The task is to identify which of 12 crystals that contain tantalum has a formation energy within 0.100 eV/atom of -0.935 eV/atom, calculating the formation energy with MACE-MPA-0 in MACE 0.3.16 for one candidate at a time.

Values of mean nearest-neighbour distance from earlier calculations are available for all candidates and are shown in the following table.

```
candidate	structure	mean nearest-neighbour distance (Å)
YTi2TaO8	I-4m2	1.88
YTaO4	C2/m	1.99
TaAlPt2	P4/mmm	2.68
TiTaAlC	P-3m1	2.32
TiTa2SiC2	P-3m1	2.27
TiTaNbAl9	Fmm2	2.67
Sr2ScTaO6	C2/c	2.14
NaLiTa2Se6	R3	2.53
HfTaC2	P-6m2	2.17
TiTaWN3	P-62c	2.04
Ta2Cu3	I4/mmm	2.66
Ta2NbN3	P-6	2.07
```

The search draws on a trend seen earlier for crystals that contain tantalum: a larger mean nearest-neighbour distance mostly comes with a higher formation energy. We start with HfTaC2: -0.604 eV/atom. Since the value is above the target, the next candidate has a smaller mean nearest-neighbour distance: Ta2NbN3 at 2.07 Å, giving -1.014 eV/atom. With this result the crystal in question is found, after two runs.